Here the question is which of 12 crystals of space group R-3c gives a formation energy of −1.47 eV/atom. A deviation of 0.10 eV/atom is allowed. The formation energy is calculated candidate by candidate, using MACE-MPA-0 in MACE 0.3.16. Each candidate's volume per atom comes from an earlier calculation. The table gathers these values.

```
candidate	volume per atom (Å³)
Cs6Cl4O	40.792
Ba4PdO6	18.141
NdAlO3	10.866
Cu5W	12.614
ZnCS3	17.680
YGaO3	11.375
AlInS3	19.691
TaAgO3	12.505
CuBiO3	14.316
In2O3	13.236
LaTiO3	12.476
LiPO3	11.213
```

Earlier results for crystals of space group R-3c show a trend. Those with a larger volume per atom mostly have a higher formation energy. This guides the choice.

The search begins with LiPO3. The formation energy is −2.17 eV/atom.

That is too low. So the next crystal should have a larger volume per atom. The choice is CuBiO3, with a volume per atom of 14.316 Å³. It gives −0.92 eV/atom.

Use a straight line through the two latest results. It suggests a volume per atom of about 12.951 Å³. The nearest candidate left is In2O3, at 13.236 Å³. It gives −1.72 eV/atom.

In all, three runs were made. None of them gave the wanted crystal. By the rule that guided the search, its volume per atom should be between 13.236 Å³ and 14.316 Å³. No untried candidate has a volume per atom in that range. The closest value, −1.72 eV/atom, was found for In2O3.